Looking for the pressure that puts the Poisson's ratio of HgS (zinc blende) at 0.394 to within 0.002, using PBEsol calculations in VASP. The available settings are limited to 0, 1, 2 and 3 GPa, and the answer must be sought among these.

Run 1 at 0 GPa gives 0.379. First run was at the edge of the available settings, and the value fell short. That leaves only settings on one side to try. Running 2 GPa next: 0.406.

From a straight line through the two latest results, the target should be near 1.1 GPa. At 1 GPa, the closest option, the result is 0.393. This falls within the tolerance of the target, and the search ends after three runs.